The Young's modulus across crystals that contain germanium: a search for a set value

Among 9 crystals that contain germanium, one with a Young's modulus of 115.9 GPa to within 10.0 GPa is sought. Candidates are calculated one after another, using PBE in VASP.

The volume per atom of each candidate is known from earlier calculations and is listed below.

```json
[
  {"candidate": "GePb4C3", "structure": "P-43m", "volume per atom (Å³)": 22.51},
  {"candidate": "HfGeO4", "structure": "Pc", "volume per atom (Å³)": 10.70},
  {"candidate": "GeC7", "structure": "P-43m", "volume per atom (Å³)": 7.22},
  {"candidate": "Si2GeSnO8", "structure": "Pmmm", "volume per atom (Å³)": 9.66},
  {"candidate": "Si2Ge", "structure": "P-3m1", "volume per atom (Å³)": 21.39},
  {"candidate": "Zn3Si2GeN6", "structure": "P31m", "volume per atom (Å³)": 11.16},
  {"candidate": "Ge3C5", "structure": "P-43m", "volume per atom (Å³)": 10.52},
  {"candidate": "Mg3GeO4", "structure": "Cmmm", "volume per atom (Å³)": 10.72},
  {"candidate": "GeO2", "structure": "R32", "volume per atom (Å³)": 19.41}
]
```

Among crystals that contain germanium, a larger volume per atom has in earlier results mostly gone with a lower Young's modulus, and the choice is made accordingly. The search begins with GeC7, which gives 704.1 GPa. The result is too high. The next candidate therefore has a larger volume per atom: GePb4C3, at 22.51 Å³, which gives 81.2 GPa. A linear estimate from the last two results puts the target near a volume per atom of 21.66 Å³. The nearest remaining candidate is Si2Ge (21.39 Å³), which yields 139.8 GPa. The volume per atom of the wanted crystal is expected to lie between 21.39 Å³ and 22.51 Å³, according to the results to date and the rule that guided the search. No untried candidate falls within these bounds, so the search ends here. The closest value, 139.8 GPa, was obtained for Si2Ge.